# Choosing the thickness of a hydrogen-capped film with (001) faces that gives Si (diamond) a wanted electron affinity

The question is at which thickness of a hydrogen-capped film with (001) faces the electron affinity of Si (diamond) reaches 4.04 eV, within 0.02 eV. Calculations with PBEsol in VASP 6.6.1 answer it. Calculations are available only at 5.4, 10.9, 16.3 and 21.8 Å.

At 10.9 Å, the first run gives 3.91 eV.

This is too low. With one run, the right direction is unknown. The second run uses 5.4 Å. Its result is 3.46 eV.

The last step went in the wrong direction. A run on the other side, at 16.3 Å, gives 4.04 eV.

The result lies within the tolerance. The search took three runs in total.

The table below gives each run in turn. The sequence matches the order of the work.

\begin{tabular}{lr}
\hline
thickness (Å) & electron affinity (eV) \\
\hline
10.9 & 3.91 \\
5.4 & 3.46 \\
16.3 & 4.04 \\
\hline
\end{tabular}